At which biaxial strain in the (0001) plane does the mean nearest-neighbour distance of AlGa2In2Sb5 (R3m) come to 2.739 Å? The tolerance is 0.001 Å. Runs are done with PBE in the unnamed plane-wave code. The choice is limited to -0.75, 0, +0.75 and +1.5 %. Runs at other settings are not possible.

Run 1, at +0.75 %: 2.744 Å. Current value: too high. Since stretching a crystal usually moves its atoms apart, the search moves toward 0 %. The run at 0 % gives 2.738 Å. This is within the tolerance. The search ends here. By interpolation, the setting for exactly 2.739 Å is about +0.125 %.